Here the question is which of 15 crystals of space group R3m gives a minimum direct gap of 1.351 eV. A deviation of 0.100 eV is allowed. The minimum direct gap is calculated candidate by candidate, using LAK in VASP 6.6.1. The crystal structures were relaxed beforehand with r2SCAN.

The table lists the mean atomic mass of each candidate. These values are already known.

```
candidate   mean atomic mass (u)
TiSi4C5                     22.0
Al5SbAsP3                   42.5
AlIn4P5                     64.1
Al3B2AsP4                   30.1
InAlN2                      42.5
HfSi4C5                     35.1
AlIn4As5                    86.1
AlAgSeS                     61.5
Al2B3N5                     15.6
Mg4Zn3O7                    29.0
In2AsP                      83.9
ZrSi4C5                     26.4
Ga2In2AsP3                  67.1
Sc3AlInN5                   34.7
Sc2AlGa2N5                  32.6
```

Among crystals of space group R3m, a higher mean atomic mass mostly goes with a smaller minimum direct gap. Earlier results show this. We use it to pick the next candidate.

The search begins with AlAgSeS. The minimum direct gap is 0.390 eV.

That is too low. So the next crystal should have a lower mean atomic mass. The choice is Al5SbAsP3, with a mean atomic mass of 42.5 u. It gives 1.311 eV.

The search ends here. This crystal is the one sought.